## Search for a target formation energy among crystals that contain vanadium

Among 10 crystals that contain vanadium, a crystal with a formation energy of -2.805 eV/atom, within 0.100 eV/atom, was sought by calculating the formation energy of one candidate after another with LDA in VASP 6.6.1.

The candidates are listed below together with their known mean atomic masses.

```
candidate	mean atomic mass (u)
NbVCN (R3m)	42.5
BaTiV2O8 (I-4m2)	34.6
TiNbVMoO8 (Cm)	34.6
ScTaV2Re2 (Imm2)	116.7
V6PN2 (P312)	40.5
HfVW2N2 (P4mm)	104.2
VNiSi (half-Heusler)	45.9
VMnS4 (Cmmm)	39.0
V2CdHgO7 (C2)	47.9
V4MoSi3 (I4/mcm)	48.0
```

Earlier results for crystals that contain vanadium show that those with a higher mean atomic mass mostly have a higher formation energy, and this trend guided the choice.

A calculation for VMnS4, the first candidate, yields -0.755 eV/atom. The result lies above the target, and the search moves to a lower mean atomic mass. For BaTiV2O8 (34.6 u) the calculation yields -2.751 eV/atom. Its result meets the target of -2.805 eV/atom within the tolerance, which identifies it as the crystal sought.